Finding the pressure that gives GaSbTe2Se (R3m) the density I want

Which pressure brings the density of GaSbTe2Se (R3m) to 6.51 g/cm³, within 0.03 g/cm³, can be answered with r2SCAN+D3(BJ) calculations in VASP, and that is what was done here. Runs are only possible at 0, 1, 2 and 4 GPa, so the answer has to come from one of those settings.

The first run, at 0 GPa, gives 6.21 g/cm³. The value so far is too low, and since pressure raises the density, the next setting to try is 1 GPa, which gives 6.41 g/cm³.

The last step went the right way but not far enough, so the next run is further on at 2 GPa, giving 6.57 g/cm³. The search ends without a match. Between 1 GPa and 2 GPa, two adjacent settings, the result passes through 6.51 g/cm³, but neither falls within the tolerance. The nearer of the two is 2 GPa, giving 6.57 g/cm³, and a linear estimate places the target near 1.6 GPa.

For reference, here are all the runs described above, in the order I made them:

| pressure (GPa) | density (g/cm³) |
|---|---|
| 0 | 6.21 |
| 1 | 6.41 |
| 2 | 6.57 |